## Finding the biaxial strain in the (11-20) plane that gives Ag (hcp) a chosen in-plane stress

This search looks for the biaxial strain in the (11-20) plane that gives Ag (hcp) an in-plane stress of 1.501 GPa, to within 0.200 GPa. Each run is an rVV10 calculation in VASP. Calculations are available only at -1.5, -0.75, +0.75 and +1.5 %.

A first calculation at +0.75 % yields 1.047 GPa. The last result was too low. In general, more stretching needs more tensile stress. This led to +1.5 % as the next setting, with a result of 1.876 GPa. Between the neighbouring settings +0.75 % and +1.5 %, the result crosses the target of 1.501 GPa. Both results remain outside the tolerance. Of the two, +1.5 % comes closest, with 1.876 GPa. By a straight line, the target would be reached at about +1.16 %.